The minimum direct gap of W4Se3S5 (Pm) is to reach 1.236 eV within 0.010 eV. The biaxial strain in the (001) plane needed is found by calculations with r2SCAN+D3(BJ) in GPAW 26.7.0. Runs are possible only at 0, +1, +2 and +3 %.

At 0 % the value is 1.510 eV. With the value from the extreme setting too high, the search moves inward to +2 %, which gives 1.333 eV. A straight line through the last two runs reaches the target at about +3.1 %. The nearest available setting, +3 %, gives 1.229 eV. The search is complete after three runs, as this result lies within tolerance.